Problem: find one of 12 crystals of space group P6_3mc with a band gap of 1.2 eV, allowing 0.2 eV. Calculations use LDA in VASP 6.6.1, one candidate at a time. The crystal structures were relaxed beforehand with r2SCAN. The mean atomic mass is already known for each candidate:

```
candidate	mean atomic mass (u)
CaGaAsO	50.18
SiC	20.05
ZnS	48.72
SiGeO4	27.45
HfSiO4	45.10
SnC	65.36
CrN	33.00
TiSiC2	24.99
Ga3InN4	47.50
ZnPbSeS	95.90
CaInAsO	61.45
WMo3N4	65.96
```

In earlier results for crystals of space group P6_3mc, crystals with a higher mean atomic mass mostly have a smaller band gap. This rule, which applies to crystals of space group P6_3mc, directs the search. Start with CrN. The result is 0.0 eV. The result falls short of the target. We therefore choose SiC, whose mean atomic mass is lower (20.05 u), and obtain 1.9 eV. From the last two results, a linear estimate gives a mean atomic mass of roughly 24.82 u. Among the candidates left, TiSiC2 is nearest with 24.99 u. The result is 1.1 eV. The search therefore ends with this crystal.